Calculations with Tersoff in LAMMPS 22 Jul 2025 were used to determine at which biaxial strain in the (010) plane the density of SiO2 (C2/c) comes to 2.11 g/cm³, within 0.01 g/cm³. Runs are available at -1.6, -0.8, 0, +0.8 and +1.6 % and at no other settings, which means the setting in question can only be one of these.

At 0 %, the first value obtained is 2.08 g/cm³. It is known that stretching a crystal usually lowers its density. With the current value too low, this pointed the search toward -1.6 %, and the run there gave 2.13 g/cm³.

Drawing a straight line through the two most recent points puts the target at roughly -0.96 %, and the run at -0.8 %, the nearest available setting, yields 2.10 g/cm³. The result is within the tolerance of the target, which concludes the search.